Among 11 crystals that contain tantalum, one with a Young's modulus of 399.97 GPa to within 8.00 GPa is sought. Candidates are calculated one after another, using PET-MAD-S 1.6 in UPET.

The table below lists the mean nearest-neighbour distance of each candidate, taken from earlier calculations.

| candidate | structure | mean nearest-neighbour distance (Å) |
|---|---|---|
| HfTa3C4 | Pmmm | 2.2365 |
| TaW | Cmmm | 2.7959 |
| TiTaNb2N4 | R3m | 2.1519 |
| TaNbAsN | Cm | 2.3484 |
| Ta2WCN2 | Pm | 2.0763 |
| HfTa2C3 | Cmmm | 2.2422 |
| Ta2NbN3 | P-6 | 2.0734 |
| TiTaW2 | Pmmm | 2.7678 |
| TaC | zinc blende | 2.0860 |
| HfTiTaVSi8 | Cm | 2.4786 |
| Ta6AlSiB4 | C2/m | 2.3186 |

The selection relies on a trend seen in earlier results for crystals that contain tantalum: a larger mean nearest-neighbour distance mostly accompanies a lower Young's modulus.

1. Starting with TiTaW2, the calculated Young's modulus is 154.71 GPa.
2. Since the value falls short of the target, the search moves to a smaller mean nearest-neighbour distance and takes Ta2NbN3 (2.0734 Å). Its result is 417.55 GPa.
3. From the last two results, a linear estimate locates the target at a mean nearest-neighbour distance of about 2.1198 Å. TiTaNb2N4, at 2.1519 Å, is the closest candidate left and gives 272.27 GPa.
4. A linear estimate from the last two results puts the target near a mean nearest-neighbour distance of 2.0829 Å. The nearest remaining candidate is TaC (2.0860 Å), which yields 214.49 GPa.
5. The value for TaC runs counter to the rule of thumb and moves away from the target. Factors other than the mean nearest-neighbour distance evidently contribute, and further candidates are examined. With the value too low, the next choice is Ta2WCN2, whose mean nearest-neighbour distance of 2.0763 Å is smaller. The calculation gives 395.72 GPa.

This meets the target within the tolerance, and the crystal sought is thus identified.